At what strain along [100] under uniaxial stress does Ta3VO10 (Pm) reach a density of 6.680 g/cm³, within 0.008 g/cm³? I addressed this with a series of r2SCAN calculations in VASP. Calculations can be carried out only at the following settings: -2, -1, 0, +1 and +2 %.

I started the search at 0 %, which gave 6.665 g/cm³.

Given that stretching a crystal usually lowers its density, and that the value so far was too low, the appropriate next setting was -2 %. At this setting I found 6.750 g/cm³.

The runs at -2 % and 0 % fall on either side of the target. I therefore tried -1 %, in between, and found 6.704 g/cm³.

No available setting reached the target. The neighbouring settings -1 % and 0 % gave results on either side of 6.680 g/cm³, but neither fell within the tolerance. The closer of the two was 0 %, with 6.665 g/cm³, and a linear interpolation between them places the target at about -0.4 %.